## What biaxial strain in the (110) plane gives ZrSiO4 (I4_1/amd) the density we are after

Our target is a density of 4.629 g/cm³ for ZrSiO4 (I4_1/amd), within 0.008 g/cm³, and the setting to vary is the biaxial strain in the (110) plane. Each run is an r2SCAN calculation in the unnamed code. Only certain settings are open to the calculations here, namely 0, +1.5, +3 and +4.5 %.

A first calculation at +3 % comes out at 4.527 g/cm³. So far the value is too low. Since stretching a crystal usually lowers its density, the next setting to try is +1.5 %, which gives 4.579 g/cm³. If the last two results are joined by a straight line, the target lies at about +0.1 %. The nearest setting available, 0 %, gives 4.634 g/cm³. That lies within the tolerance, and no further runs are needed.

For reference, all the runs are gathered in the table that follows, in the order they were made.

```
strain (%)  density (g/cm³)
3                     4.527
1.5                   4.579
0                     4.634
```